The goal is a Fermi velocity of 5.389 ×10⁵ m/s, within 0.100 ×10⁵ m/s, found among 13 crystals that contain selenium. The Fermi velocity of each candidate is calculated in turn with LDA in VASP. All structures had been relaxed with PBEsol before these calculations.

For guidance, here is the known mean atomic mass of each candidate.

```
candidate         mean atomic mass (u)
GaAgTeSe (P3m1)                   96.0
Cd2SeS (R-3m)                     84.0
Cd2SeS (P4/mmm)                   84.0
MnHgSeS (R3m)                     91.6
TiCrSe2 (P-3m1)                   64.5
CdSnTeSe (R3m)                   109.4
TiSnSe (P3m1)                     81.8
InAgSeS (R3m)                     83.4
PtTeSe (P3m1)                    133.9
InAuSeS (R3m)                    105.7
FeSe (NiAs type)                  67.4
MnCdSeS (R3m)                     69.6
MnSe (NiAs type)                  67.0
```

For crystals that contain selenium, the mean atomic mass and the Fermi velocity have mostly risen together in earlier results. So we pick candidates with that in mind. First up is MnCdSeS, with a Fermi velocity of 2.712 ×10⁵ m/s. Since the result is too low, we turn to CdSnTeSe, which has a higher mean atomic mass (109.4 u). It gives 5.455 ×10⁵ m/s. That matches 5.389 ×10⁵ m/s within the tolerance, so this is our crystal.